### Finding a crystal with the wanted electron affinity among films that contain antimony

We search 9 films that contain antimony for one with an electron affinity of 3.637 eV, within 0.020 eV, and calculate each candidate in turn with r2SCAN in VASP 6.6.1.

The following table gives the band gap of the candidates, taken from earlier calculations.

```
candidate	crystal structure	film	band gap (eV)
NbRuSb(110)	half-Heusler	8.7 Å	0.179
In5Sb2As3(100)	I-4m2	4.4 Å	1.192
CaMg2Sb2(10-11)	P-3m1	14.2 Å	1.198
Al3Ga2Sb5(11-20)	R3m	4.3 Å	1.560
AlBSbN(11-20)	P3m1	6.8 Å	0.609
B5Sb2AsP2(11-20)	R3m	6.9 Å	0.561
NaZnSb(100)	P4/nmm	4.4 Å	0.739
Al2Ga3Sb5(100)	Imm2	4.3 Å	1.398
AlGa2SbAs2(11-20)	P3m1	8.2 Å	1.155
```

Earlier results for films that contain antimony show that those with a larger band gap mostly have a smaller electron affinity. We use this to guide the choice.

We begin with NaZnSb(100) and obtain an electron affinity of 2.712 eV. We need a higher result, so we take B5Sb2AsP2(11-20), with a smaller band gap of 0.561 eV. The calculation gives 4.704 eV. A straight line through the last two results puts the target at a band gap of about 0.656 eV. Of the crystals left, AlBSbN(11-20) comes nearest, with 0.609 eV. It gives 3.906 eV. After three runs, no remaining candidate has a band gap between 0.609 eV and 0.739 eV, which is where the results and the search rule put the wanted crystal. The closest result comes from AlBSbN(11-20), with 3.906 eV.